Finding the thickness of a film with (100) faces that gives RuSn2 (I4/mcm) the mean nearest-neighbour distance we want

The question here is simple: which thickness of a film with (100) faces gives RuSn2 (I4/mcm) a mean nearest-neighbour distance of 2.7064 Å, to within 0.0030 Å? We answer it step by step with PBEsol calculations in the unnamed code. Runs are possible at 6.4, 9.5, 12.7 and 15.9 Å, and at no other settings in between or beyond these.

Our first calculation is at 6.4 Å. The result is 2.6443 Å. Because the first run was already at an extreme setting and came out too low, only settings in the other direction remain. We therefore move to 9.5 Å, which gives 2.6676 Å. That step was in the right direction but fell short, so we continue to 12.7 Å, which gives 2.6859 Å. Since the last step did not go far enough, we carry on in the same direction to 15.9 Å and obtain 2.7045 Å. That falls within the tolerance, and the search is complete.

For reference, here are all of the runs from this example, in the order we made them.

```
thickness (Å)  mean nearest-neighbour distance (Å)
6.4                                         2.6443
9.5                                         2.6676
12.7                                        2.6859
15.9                                        2.7045
```